From a pool of 12 crystals of space group P-6m2, one candidate at a time is calculated with r2SCAN in GPAW, with the goal of finding a minimum direct gap of 2.164 eV to within 0.200 eV.

The candidates are listed below together with their formation energy, as obtained in earlier calculations.

| candidate | formation energy (eV/atom) |
|---|---|
| CsCa4AsO3 | −2.0725 |
| KCdHCO3 | −1.3203 |
| NaCdCO3F | −1.8431 |
| BeIn2P2S | −0.1717 |
| HfSiO4 | −3.1624 |
| MgPbSeS | −1.0272 |
| ZrSiO4 | −3.1694 |
| MgSc2C2 | −0.0102 |
| Mg3ZnO4 | −2.5683 |
| MgCdSe2 | −1.0258 |
| TiSiO4 | −3.0327 |
| KCa4AsO3 | −2.0876 |

Previous results for crystals of space group P-6m2 reveal an inverse correlation: those with a higher formation energy mostly exhibit a smaller minimum direct gap. This informs the order of evaluation. The first candidate, ZrSiO4, gives a minimum direct gap of 5.410 eV. With the value too high, a higher formation energy is sought, and MgPbSeS (−1.0272 eV/atom) is selected. It returns 1.422 eV. A linear estimate from the last two results suggests that the target corresponds to a formation energy near −1.4258 eV/atom. The nearest remaining candidate is KCdHCO3, with −1.3203 eV/atom, which yields 2.022 eV. The result agrees with 2.164 eV within the tolerance, so this crystal is the one sought.